# Finding the number of layers at which ZnCl2 (P4_2/nmc) reaches a target electron affinity

The aim of this search is to find the number of layers at which the electron affinity of ZnCl2 (P4_2/nmc) reaches 3.768 eV, within 0.020 eV. Each setting is checked by a calculation with PBE+D3(BJ) in GPAW. Calculations are limited to a fixed set of settings, namely 1, 2, 3 and 5 layers.

The initial run is made at 3 layers and returns 3.699 eV. This is too low, and a single run does not show which way the setting should move, so a second run follows at 1 layer. It gives 3.417 eV. Since the last change moved the value away from the target, the setting is taken to the other side, to 5 layers. The result there is 3.769 eV. This meets the target within the allowed tolerance, and the search ends with three runs in total.